This search finds the strain along [1-100] under uniaxial stress that brings the transverse strain of Li2MnN2 (P-3m1) to -0.17 %, with a tolerance of 0.04 %. All runs were done with PET-OMat-S in UPET. For this question, the choice is limited to -1.5, -0.75, +0.75 and +1.5 %, since those are the only settings at which runs are possible.

We start at -0.75 %. This gives 0.18 %. At this point the result is too high. It is known that a crystal that is stretched in one direction usually shrinks across it. Following that, the next run uses +0.75 %, and the value there is -0.19 %. That meets the target within the tolerance, which ends the search after two runs.